### Matching a target surface energy within films with (11-20) faces

Which of 11 films with (11-20) faces has a surface energy of 1.173 J/m² within 0.070 J/m²? The surface energy is calculated with PBEsol in VASP 6.6.1, one candidate at a time. Previously calculated mean nearest-neighbour distances of the candidates are given in the table below.

| candidate | crystal structure | film | mean nearest-neighbour distance (Å) |
|---|---|---|---|
| Ag(11-20) | R-3m | 7.1 Å | 2.7839 |
| Al2GaInSb4(11-20) | R3m | 8.8 Å | 2.6756 |
| AlCoNi(11-20) | P3m1 | 3.9 Å | 2.3568 |
| PdPtSnSb(11-20) | P3m1 | 8.2 Å | 2.6497 |
| In5BiSb4(11-20) | R3m | 7.0 Å | 2.8341 |
| AlGa2In2P5(11-20) | R3m | 6.0 Å | 2.3754 |
| VN(11-20) | wurtzite | 5.9 Å | 1.8310 |
| Al4SbAs2P(11-20) | R3m | 6.1 Å | 2.4378 |
| Ti2NO(11-20) | R-3m | 9.0 Å | 2.0223 |
| Mg2Cd3Te5(11-20) | R3m | 6.9 Å | 2.7570 |
| GeS(11-20) | R3m | 3.8 Å | 2.4414 |

Since earlier results for films with (11-20) faces show that a larger mean nearest-neighbour distance mostly goes with a lower surface energy, the choice follows this trend.

The search begins with AlCoNi(11-20), with a surface energy of 2.131 J/m². The value exceeds the target, so Ag(11-20), with a larger mean nearest-neighbour distance of 2.7839 Å, comes next and gives 1.168 J/m². It is thus the crystal sought, identified after two runs.